# Search among crystals that contain strontium by formation energy

Calculations with MACE-MPA-0 in MACE are made, candidate by candidate, to find which of 15 crystals that contain strontium reaches a formation energy of −1.010 eV/atom within 0.100 eV/atom. For each candidate, the volume per atom has been obtained in earlier calculations. The values are as follows.

| candidate | structure | volume per atom (Å³) |
|---|---|---|
| SrO | P6_3/mmc | 21.06 |
| BaSrFeBiSe6 | F-43m | 28.87 |
| SrMg2Bi2 | P-3m1 | 32.59 |
| BaSrZrHfO6 | Pmmm | 14.81 |
| Sr3LiSbO6 | R-3c | 14.57 |
| SrMgO2 | Pnma | 14.29 |
| BaSrSn | Imm2 | 43.14 |
| SrCdRuO4 | I4mm | 13.59 |
| Sr2HfNbO6 | I4/m | 13.77 |
| Sr2ZrHfO6 | I4/m | 14.18 |
| SrNb3S6 | R3m | 20.02 |
| SrSc2ZrO6 | Pmc2_1 | 12.59 |
| SrCo2As2 | I4/mmm | 18.39 |
| SrRu2PbO6 | Amm2 | 12.67 |
| SrNb2SnO6 | P4/mmm | 13.70 |

The choice is guided by earlier results for crystals that contain strontium, in which a larger volume per atom mostly came with a higher formation energy.

For Sr2HfNbO6, the first candidate, a formation energy of −3.204 eV/atom is obtained. A larger volume per atom is sought because the last value is too low. The candidate BaSrFeBiSe6 (28.87 Å³) is taken and gives −0.749 eV/atom. A smaller volume per atom is sought because the last value is too high. The candidate SrNb3S6 (20.02 Å³) is taken and gives −0.962 eV/atom. This result is close enough to −1.010 eV/atom, and the crystal is taken as the one sought. In total, three runs were made.